# Screening films that contain potassium for a target ionisation energy

Which of 9 films that contain potassium has an ionisation energy of 4.53 eV, within 0.20 eV? I calculate the ionisation energy candidate by candidate with PBEsol in the unnamed code. Earlier calculations give the following band gap for the candidates.

```
candidate,crystal structure,film,band gap (eV)
K4IrO4(100),I4/m,7.8 Å,0.229
KYF4(11-20),R-3m,10.1 Å,6.510
K2PtC2(11-20),P-3m1,10.2 Å,0.605
KClO3(11-20),R3m,8.6 Å,5.301
K2BiSbTe4(010),C2/m,8.9 Å,1.196
K2ZnCdBi2(11-20),P-6m2,4.8 Å,1.017
KAuS(100),Cmcm,6.3 Å,2.039
KF(110),rock salt,3.8 Å,4.953
KLaTi2O6(100),I-42m,10.9 Å,2.429
```

In earlier results for films that contain potassium, the ones with a larger band gap have mostly shown a higher ionisation energy. This guides which candidate I try next.

I begin with KF(110) and obtain an ionisation energy of 5.86 eV.

The last value is too high. I continue with KLaTi2O6(100), whose band gap of 2.429 eV is smaller, and get 6.20 eV.

The result for KLaTi2O6(100) moved away from the target, against the rule of thumb. The band gap is clearly not all that counts. I continue the search. Since the result exceeds the target, I choose K2PtC2(11-20), with a smaller band gap of 0.605 eV. It yields 2.34 eV.

The linear estimate points to a band gap of about 1.640 eV. I take KAuS(100), whose band gap of 2.039 eV is nearest among the remaining ones, and get 4.64 eV.

This crystal is the one I was looking for, so the search ends here.